# BaSrCaMgSi2O8 (P3m1): solving for the strain along [0001] under uniaxial stress at a given density

Question: at which strain along [0001] under uniaxial stress does the density of BaSrCaMgSi2O8 (P3m1) reach 4.177 g/cm³, within 0.008 g/cm³? We answer it with calculations using PBE in VASP. The available settings are -3, -1.5, 0, +1.5 and +3 %. There are no runs at any other setting.

At -3 %, the result is 4.331 g/cm³. We know that stretching a crystal usually lowers its density. With the current value too high, that points to -1.5 %, and the run there gives 4.294 g/cm³. A linear estimate from the last two runs gives about +3.2 %. The closest available setting is +3 %, and it gives 4.179 g/cm³. This lies within the tolerance of the target, and the search is done.